## Looking through crystals that contain boron for a crystal with a given formation energy

This search asks which of 11 crystals that contain boron reaches a formation energy of -0.88 eV/atom, within 0.03 eV/atom. The formation energy is computed for a single candidate at each step, with PBEsol in Quantum ESPRESSO 7.5.

For each candidate, the volume per atom is known from earlier calculations and appears below.

| candidate | volume per atom (Å³) |
|---|---|
| ScCo3B2 (P6/mmm) | 9.892 |
| Al2B4AsP5 (Pmm2) | 14.517 |
| BPSe4 (I-4) | 22.250 |
| Sc4InBN6 (Cm) | 11.215 |
| Li3Zr2Ir3B (R3m) | 13.743 |
| CoNiB (Fmmm) | 8.389 |
| InB5N6 (P31m) | 7.071 |
| Mg3PbB (Pm-3m) | 19.847 |
| BC2O (Pmm2) | 9.426 |
| AlGa2BN4 (Pm) | 9.683 |
| Al3B2As3P2 (R3m) | 18.109 |

Among crystals that contain boron, a larger volume per atom has mostly gone with a higher formation energy in earlier results, which helps us decide what to try.

For BC2O, the first candidate, we obtain -0.23 eV/atom.

With the result above the target, the next choice is InB5N6, which has a smaller volume per atom of 7.071 Å³. Its result is -0.87 eV/atom.

That matches the target of -0.88 eV/atom, so this is the crystal we were looking for, found after two runs.